Here I looked for the pressure that gives In2TeS (R-3m) a lattice parameter c of 19.8979 Å, allowing a deviation of 0.0300 Å. All runs used PBEsol in GPAW. Since the calculations can only be done at 0, 1, 2 and 4 GPa, the question really comes down to which of these settings gets closest.

I started at 0 GPa, which gives 20.0494 Å. The current result is too high, and pressure usually shortens the lattice parameters. Putting those two together, the next setting to try was 2 GPa. It gave 19.7671 Å. A straight line through the last two runs reaches the target at about 1.1 GPa. The nearest setting available is 1 GPa, which gives 19.9053 Å. This is close enough to the target of 19.8979 Å, and the search ends after three runs.